The search covers 12 crystals of two elements. The goal is a band gap of 0.69 eV, within 0.10 eV. One by one, candidates get a PBE+D3(BJ) calculation in Quantum ESPRESSO 7.5. The atom positions and cell shapes come from an earlier relaxation with PBEsol.

The mean atomic mass of every candidate is already known. The table lists it.

```
candidate	structure	mean atomic mass (u)
BSb	zinc blende	66.28
InP	zinc blende	72.90
GeO2	P3_221	34.88
BeCd2	C2/c	77.94
SnC	R3m	65.36
InSi	wurtzite	71.45
AgAu	NiAs type	152.42
AlN	P6_3/mmc	20.49
NaO	P-62m	19.49
SnO2	Pbcn	50.24
SiC	zinc blende	20.05
Ag3Sb	Pmmn	111.34
```

Among crystals of two elements, a higher mean atomic mass mostly goes with a smaller band gap, according to earlier results. The search uses this to pick the next candidate.

AgAu comes first. It gives 0.00 eV. To bring the value up, we need a lower mean atomic mass. Ag3Sb has 111.34 u and gives 0.00 eV. Too low. BeCd2 has a lower mean atomic mass, namely 77.94 u, so it comes next. It gives 0.00 eV. That falls short. Next is SnO2, whose mean atomic mass is lower at 50.24 u. The calculation yields 1.31 eV. A linear estimate puts the ideal mean atomic mass at about 63.35 u. Among those left, SnC is nearest with 65.36 u. It gives 0.89 eV. A linear estimate points to a mean atomic mass near 72.56 u. The nearest remaining candidate is InP, with 72.90 u. Its result is 0.64 eV. So the search has found its crystal. It took six runs.